This section determines the biaxial strain in its plane for which the film height of SnPbO2 (single layer) is 2.333 Å within 0.006 Å. All runs use PBE in VASP 6.6.1. Runs are available at 0, +1, +2 and +4 % and at no intermediate or further settings.

The first run, at 0 %, gives 2.388 Å.

The first run used a setting at one end of the available range, and the result was too high. Only settings on one side are therefore left, and +2 % was run next. It gave 2.330 Å.

This is within the tolerance, so the search ends after two runs.